### Screening crystals of space group P-4m2 for a given mean nearest-neighbour distance

Using VASP with PBEsol, we calculate the mean nearest-neighbour distance of one candidate at a time until one of the 11 crystals of space group P-4m2 comes within 0.0400 Å of 2.0307 Å.

The mean atomic mass of all candidates is known beforehand and is given in the table.

| candidate | mean atomic mass (u) |
|---|---|
| Ga4Sb3P | 84 |
| ZrSnO4 | 46 |
| Zr2NbSiO8 | 36 |
| HfTiNi2Si2 | 67 |
| MgCuO2 | 30 |
| Zr2Hf2SiGe3O16 | 43 |
| Mg2Co3Cu3C2 | 44 |
| NbV5Pt2 | 92 |
| Gd2AuSn4 | 141 |
| La2CuRhSb4 | 116 |
| Ga2SbN | 69 |

Earlier results for crystals of space group P-4m2 suggest a trend: a higher mean atomic mass usually comes with a larger mean nearest-neighbour distance. The choice of candidates follows this trend.

1. We start with Zr2NbSiO8. Its mean nearest-neighbour distance is 1.9747 Å.
2. Since we are below the target, we move to a higher mean atomic mass. The candidate is Zr2Hf2SiGe3O16 (43 u), and it gives 1.7844 Å.
3. This is a reminder that mean atomic mass is only a guide. The result for Zr2Hf2SiGe3O16 went the wrong way, and the search goes on. To bring the result up, we pick a crystal with a higher mean atomic mass, namely HfTiNi2Si2 at 67 u. The calculation gives 2.4242 Å.
4. The linear estimate gives a mean atomic mass of about 52 u. The nearest candidate left is ZrSnO4, whose mean atomic mass is 46 u, and its result is 2.0467 Å.

This crystal meets the target of 2.0307 Å within the tolerance, so it is the one we were looking for. The search took four runs.